For Zn6Te2Se3S (P3m1), the pressure is varied until the band gap is within 0.01 eV of 0.46 eV. All runs use PBE in VASP. The data set contains runs at 0, 1.5, 3 and 4.5 GPa and at no other settings.

Starting value: 0.34 eV at 0 GPa.
After the first run, at a boundary setting, the value fell short of the target. The search continues on the one remaining side with 3 GPa, which yields 0.46 eV.
This is within the tolerance, and the search ends.